I search for the strain along [010] under uniaxial stress at which the volume per atom of GdPd (Cmcm) comes to 23.34 Å³, accepting a deviation of 0.01 Å³. Each run is a PET-OMat-S calculation in UPET. The settings available to me are -1.5, -1, -0.5 and 0 %, and nothing in between.

The first run, at 0 %, gives 23.43 Å³.

The result is too high. I know that stretching a crystal usually gives it more volume, so the next setting is -0.5 %. It gives 23.40 Å³.

A linear estimate from the last two runs puts the target at about -1.50 %. I use the nearest setting, -1.5 %, and obtain 23.33 Å³.

The result lies within the tolerance, and I end the search.